For Zr3HfO8 (Amm2), find the biaxial strain in the (001) plane that gives a density of 6.96 g/cm³, to within 0.03 g/cm³. You compute each setting with PET-MAD-S 1.6 in UPET. For this task, you pick your runs from -3, -1.5, 0, +1.5 and +3 % and from nothing else.

A first calculation at 0 % gives 7.13 g/cm³.

So far the result is too high. We know that stretching a crystal usually lowers its density. This tells us which side to search, and the next run uses +1.5 %, which gives 6.96 g/cm³.

With this result the search is complete.